The aim of this part of the work was to locate the biaxial strain in the (110) plane for which the volume per atom of AlP (zinc blende) equals 20.792 Å³ within a tolerance of 0.030 Å³. The calculations were carried out with r2SCAN in VASP. Since runs are possible only at -1, -0.5, 0, +0.5 and +1 %, the answer is restricted to these values.

We began at 0 %, where the calculation yields 20.484 Å³.

It is known that stretching a crystal usually gives it more volume. As the current result was too low, this pointed to +1 % as the next setting, and the run there gave 20.776 Å³.

The result is thus within the tolerance, and the search concluded after two runs in total.